Among 14 crystals that contain bromine, a crystal with an effective electron mass of 0.140 mₑ, within 0.010 mₑ, is sought. Candidates are calculated one after the other with PBEsol in VASP. The band gap of each candidate, as known from earlier calculations, is listed in the following table.

| candidate | structure | band gap (eV) |
|---|---|---|
| CuAgBr2 | R3m | 0.35 |
| CsBaBr3 | Pnma | 4.36 |
| In2BrCl | Amm2 | 0.65 |
| Cs2SnBr4Cl2 | I4/mmm | 1.44 |
| Cs2SnPbBrCl5 | P4/mmm | 0.86 |
| LaYBr3Cl3 | P-6 | 3.44 |
| Li4BrCl3 | P4/mmm | 3.27 |
| K2SeBr6 | Fm-3m | 1.49 |
| Li3Ag3I5Br | P3m1 | 1.38 |
| Sr2PBr | R-3m | 1.39 |
| Rb4Br3Cl | Pm-3m | 4.35 |
| K2HBrO | P2_1/m | 3.59 |
| CsRbPb2IBr2Cl3 | Pmm2 | 1.56 |
| K3LaBr6 | Fm-3m | 3.77 |

Earlier results for crystals that contain bromine show that those with a larger band gap mostly have a larger effective electron mass. This trend is used to guide the choice of candidates.

A first calculation was made for Li4BrCl3, giving 0.423 mₑ. That is too high, so the next candidate should have a smaller band gap: CsRbPb2IBr2Cl3, with a band gap of 1.56 eV. It gives 0.239 mₑ. A straight line through the last two results puts the target at a band gap of about 0.64 eV. Of the remaining candidates, In2BrCl comes nearest (0.65 eV), and it gave 0.200 mₑ. The last result lies above the target, which points to a crystal with a smaller band gap. CuAgBr2, at 0.35 eV, produces 0.116 mₑ. The search has been concluded without a match. On the basis of the results obtained so far and the rule used to guide the search, the wanted crystal is expected to have a band gap between 0.35 eV and 0.65 eV, but none of the untried candidates falls in that range. The closest result, 0.116 mₑ, was obtained for CuAgBr2.